Among 9 crystals that contain carbon, we search for one with a density of 3.63 g/cm³, within 0.30 g/cm³, calculating each candidate in turn with PBEsol in Quantum ESPRESSO. The mean atomic mass of every candidate is already known, as the table below lists.

| candidate | structure | mean atomic mass (u) |
|---|---|---|
| HfTaNb2C4 | R3m | 74 |
| Ti4NbC2N3 | R3m | 35 |
| Ta3NbC4 | P2/c | 85 |
| SiC | P4_2/mnm | 20 |
| Rb2MgC2O6 | R-3m | 29 |
| V3B2C | Amm2 | 31 |
| ZrHfWC | P-6m2 | 116 |
| Ti2V2CN | C2/m | 37 |
| Hf7TiC5 | Cm | 104 |

The search draws on a trend in earlier results for crystals that contain carbon. Those with a higher mean atomic mass mostly show a higher density.

The search starts with Hf7TiC5. Its density is 11.89 g/cm³.

Since the value lies above the target, we choose Rb2MgC2O6 for its lower mean atomic mass, 29 u. Its result is 3.66 g/cm³.

Rb2MgC2O6 gives 3.66 g/cm³, close enough to 3.63 g/cm³, so we stop here.